### SiGe (Imm2): mean nearest-neighbour distance against biaxial strain in the (001) plane

The goal is a mean nearest-neighbour distance of 2.354 Å for SiGe (Imm2), within 0.001 Å. The setting varied is the biaxial strain in the (001) plane. Calculations use LDA in CP2K 2026.2. Calculations are restricted to the settings -1.5, -1, -0.5 and 0 %.

The search starts at -1 %. The result is 2.342 Å. The value so far is too low. Since stretching a crystal usually moves its atoms apart, the next setting is taken from the side this points to. That setting is -0.5 %. It gives 2.348 Å. The last two results define a straight line. This line meets the target at about 0.00 %. The next run uses the nearest setting, 0 %, and gives 2.354 Å. The result matches the target of 2.354 Å within the tolerance. No further runs are needed.